Using rSCAN in GPAW 26.7.0, we search for the thickness of a film with (110) faces at which LiH (rock salt) has a minimum direct gap of 3.272 eV, to within 0.007 eV. All structures used here were relaxed beforehand with PBEsol. Calculations are available only at 4.2, 7, 9.8 and 12.6 Å.

We begin at 9.8 Å, which gives 3.401 eV. The result lies above the target. To establish the direction, a second run at 4.2 Å is needed, and it gives 3.277 eV. With this, the search for 3.272 eV is complete after two runs.